The surface energy of films that contain antimony: a screening study

To identify which of 9 films that contain antimony has a surface energy of 0.544 J/m², within 0.020 J/m², candidates are calculated singly with PBEsol in GPAW 26.7.0.

Values of mean nearest-neighbour distance for all candidates are available from previous calculations:

\begin{tabular}{lrrr}
\hline
candidate & crystal structure & film & mean nearest-neighbour distance (Å) \\
\hline
ZnSnSb2(110) & I-42d & 8.9 Å & 2.66 \\
GaIn2SbAs2(100) & Imm2 & 8.6 Å & 2.55 \\
AlGa3Sb4(11-20) & P3m1 & 10.8 Å & 2.63 \\
RbMnSb(100) & P4/nmm & 4.6 Å & 2.92 \\
Ga3SbAs2(010) & Imm2 & 12.3 Å & 2.49 \\
Al4SbAs2P(010) & Cm & 6.1 Å & 2.43 \\
In3SbAsP(010) & Cm & 8.7 Å & 2.59 \\
TiGeSb(100) & P4/nmm & 3.7 Å & 2.62 \\
Rb2SbCl6(111) & Fm-3m & 17.5 Å & 2.73 \\
\hline
\end{tabular}

The choice of candidates follows a trend seen in earlier results for films that contain antimony, where a larger mean nearest-neighbour distance mostly goes with a lower surface energy.

1. The first candidate is Rb2SbCl6(111), with a calculated surface energy of 0.059 J/m².
2. This is below the target, so the next candidate has a smaller mean nearest-neighbour distance: GaIn2SbAs2(100), with a mean nearest-neighbour distance of 2.55 Å. It gives 0.537 J/m².

The search ends here, since this crystal meets the target within the tolerance.